The target is a maximum zone-centre phonon frequency without LO shift of 687.1 cm⁻¹ for GaInCu2O4 (P-6m2), within 2.0 cm⁻¹. I varied the strain along [0001] under uniaxial stress and calculated each setting with SevenNet-l3i5+D3(BJ) in SevenNet. Any run would have to use one of -0.75, 0, +0.75 and +1.5 %.

Starting at 0 %, I got 710.8 cm⁻¹. The value is above the target. With a single run the direction is unclear, so I tried −0.75 %. That gives 721.8 cm⁻¹. Drawing a straight line through the last two points puts the target near +1.62 %. The nearest setting I can use is +1.5 %. It gives 686.8 cm⁻¹. At +1.5 % I get 686.8 cm⁻¹, which is within tolerance. That ends the search after three runs.

For reference, this is the full list of runs in order.

```
strain (%)	max. phonon at Γ, no LO shift (cm⁻¹)
0	710.8
-0.75	721.8
1.5	686.8
```